Target: a volume per atom of 10.7 Å³ for TiAlBi2O6 (I4/m), within 0.1 Å³, set by pressure. Runs use PET-OMAD-S in UPET 0.3.1. Calculations are available only at 0, 3, 6 and 12 GPa.

Starting at 0 GPa gives 11.4 Å³. Because pressure lowers the volume per atom, a value that is too high calls for a move to 3 GPa. That setting gives 11.2 Å³. A straight line through the last two runs reaches the target at about 10.5 GPa. The nearest available setting, 12 GPa, gives 10.7 Å³. This meets the target within the tolerance, and no further runs are needed.